# Finding a crystal with a given elastic constant C33 among crystals that contain oxygen

Using rigid-ion Morse in LAMMPS 22 Jul 2025, we look for a crystal with an elastic constant C33 of 237 GPa, within 9 GPa, among 13 crystals that contain oxygen. The candidates are calculated one by one. Earlier calculations give the volume per atom of each candidate, listed in the table below.

<table>
<tr><th>candidate</th><th>volume per atom (Å³)</th></tr>
<tr><td>CaZnSn2O6 (R3)</td><td>12.265</td></tr>
<tr><td>BaSr2Zr3O9 (P4/mmm)</td><td>14.513</td></tr>
<tr><td>Mg2Zn2GeSn3O12 (R3)</td><td>10.951</td></tr>
<tr><td>AlCuO2 (R-3m)</td><td>9.839</td></tr>
<tr><td>CaZnFe4O8 (R3m)</td><td>10.900</td></tr>
<tr><td>Sr2Li2Mg2O5 (P-3m1)</td><td>11.654</td></tr>
<tr><td>Mg2TiSnO6 (R3)</td><td>11.000</td></tr>
<tr><td>ZrSiGeSnO8 (I-4m2)</td><td>11.351</td></tr>
<tr><td>Zn4SiSnO8 (I-4)</td><td>12.378</td></tr>
<tr><td>Sr3TiO5 (I4/mcm)</td><td>15.711</td></tr>
<tr><td>Mg3ZnSi2O8 (R-3m)</td><td>9.603</td></tr>
<tr><td>Mg2ZrTiO6 (R3)</td><td>11.236</td></tr>
<tr><td>Mg3ZnGe2O8 (P-3m1)</td><td>11.297</td></tr>
</table>

For crystals that contain oxygen, a larger volume per atom mostly goes with a lower elastic constant C33, according to earlier results. This helps us decide which candidate to try.

Starting with Mg3ZnSi2O8, we get an elastic constant C33 of 337 GPa. Since we are above the target, we move to a larger volume per atom and try CaZnFe4O8, with a volume per atom of 10.900 Å³. This gives 293 GPa. The last two results, joined by a straight line, point to a volume per atom of about 12.551 Å³. Among those left, Zn4SiSnO8 is closest at 12.378 Å³. It gives 164 GPa. From a linear estimate based on the last two runs, the target should lie at a volume per atom near 11.542 Å³. The closest candidate left is Sr2Li2Mg2O5, with 11.654 Å³. Its result is 207 GPa. Fitting a straight line through the last two results, the target lies near a volume per atom of 11.149 Å³. So we try Mg2ZrTiO6, with a volume per atom of 11.236 Å³, and obtain 226 GPa. A straight line through the last two results puts the target at a volume per atom of about 10.994 Å³. Of the remaining candidates, Mg2TiSnO6 (11.000 Å³) comes nearest, and it gives 241 GPa. That meets the target of 237 GPa within the tolerance, so this is the crystal we wanted.